**Search among crystals that contain nitrogen for a given band gap**

Which of 14 crystals that contain nitrogen has a band gap of 4.35 eV, within 0.20 eV? We calculate the band gap for one candidate at a time with LAK in VASP.

Earlier calculations give the mean nearest-neighbour distance of every candidate. The values are listed below.

```
candidate	structure	mean nearest-neighbour distance (Å)
Sc2ZnSnN4	Pm	2.07
AlBN2	P3m1	1.65
TiVCN	P4/mmm	2.11
Mo2N	R-3m	2.17
InB2N3	Cm	1.57
TiN	rock salt	2.14
BN	zinc blende	1.57
In5As3N2	C2	2.36
ZrHf4C4N	R3m	2.30
Si2GeN4	P2_1/m	1.75
Y2ScN3	Immm	2.37
InN	WC type	2.39
Sr3SbN	Pm-3m	2.83
AlN	zinc blende	1.90
```

The search relies on a rule for crystals that contain nitrogen. From earlier results, those with a larger mean nearest-neighbour distance mostly show a smaller band gap.

1. First we calculate InN. The band gap is 0.00 eV.
2. The result is below the target. Next is AlBN2, whose mean nearest-neighbour distance is smaller, at 1.65 Å. It gives 5.37 eV.
3. By a straight line through the last two points, the target lies at a mean nearest-neighbour distance near 1.79 Å. We pick Si2GeN4, with 1.75 Å. It gives 4.43 eV.

This is the crystal the search looked for.